Pressure and the volume per atom of GaB5P3N3 (P3m1)

At which pressure does the volume per atom of GaB5P3N3 (P3m1) reach 9.464 Å³, within 0.020 Å³? Calculations with r2SCAN+D3(BJ) in VASP answer this question. At present, runs can be set up at 0, 1.5, 3 and 4.5 GPa only.

The search begins at 0 GPa, which gives 9.743 Å³. Because pressure lowers the volume per atom, a value that is too high calls for a move toward 3 GPa. The run there gives 9.506 Å³. Since the last step did not go far enough, 4.5 GPa is tried next, giving 9.412 Å³. Here no available setting meets the tolerance. The target of 9.464 Å³ falls between the results for the adjacent settings 3 GPa and 4.5 GPa. The closest result is 9.506 Å³, from 3 GPa. On a straight line between the two, the target would lie at about 3.7 GPa.